Which of 12 crystals that contain scandium has a mean nearest-neighbour distance of 2.92 Å, within 0.04 Å? The mean nearest-neighbour distance is calculated with r2SCAN in the unnamed code, one candidate at a time.

For all candidates, the mean atomic mass is known in advance:

<table>
<tr><th>candidate</th><th>mean atomic mass (u)</th></tr>
<tr><td>Y2Sc3AlN6 (C2)</td><td>35.3</td></tr>
<tr><td>MgScGe (P6_3/mmc)</td><td>47.3</td></tr>
<tr><td>MgSc2GeO6 (P2_1/c)</td><td>28.3</td></tr>
<tr><td>NaSc2AgTe3Se (P4/mmm)</td><td>85.3</td></tr>
<tr><td>ScN (P4_2/mnm)</td><td>29.5</td></tr>
<tr><td>Sc2Ge2B (I4/mmm)</td><td>49.2</td></tr>
<tr><td>Sc4AlBN6 (P3m1)</td><td>25.1</td></tr>
<tr><td>LaScIn2O6 (P-6m2)</td><td>51.0</td></tr>
<tr><td>Sc2InN3 (Immm)</td><td>41.1</td></tr>
<tr><td>ScInN2 (P-6m2)</td><td>46.9</td></tr>
<tr><td>Y4ScAs5 (I4/m)</td><td>77.5</td></tr>
<tr><td>Sc2AlC2 (I4/mmm)</td><td>28.2</td></tr>
</table>

Earlier results for crystals that contain scandium show that those with a higher mean atomic mass mostly have a larger mean nearest-neighbour distance. This guides the choice of candidates.

ScInN2 comes first and gives 2.16 Å. The value falls short of the target, so the next candidate has a higher mean atomic mass. NaSc2AgTe3Se, at 85.3 u, gives 2.93 Å. This crystal matches the target value 2.92 Å, so the search stops after two runs.